I want to know at which biaxial strain in the (010) plane the mean nearest-neighbour distance of SrGePbO4 (P2_12_12_1) comes to 1.9586 Å, within 0.0007 Å. To find out, I run PBE calculations in VASP. I can only run the calculation at the following settings: 0, +0.75, +1.5 and +2.25 %.

At 0 % the calculation gives 1.9540 Å.

My result is too low at this point. Since stretching a crystal usually moves its atoms apart, the next setting should be +0.75 %. It gives 1.9581 Å. The result is close enough to the target, so I end the search after two runs.